The pressure at which the density of Hf3Si3N8 (C2) reaches 7.7 g/cm³, within 0.1 g/cm³, was sought by calculations at the r2SCAN level with VASP. The accessible settings are restricted to 0, 5, 10 and 20 GPa, and no runs are possible at any other value.

At 0 GPa, a value of 7.5 g/cm³ was obtained in the first run. A value that is too low has been obtained up to this point. Since pressure raises the density, the setting 5 GPa is selected next, and the result is 7.7 g/cm³. This lies within the tolerance, and the search is ended.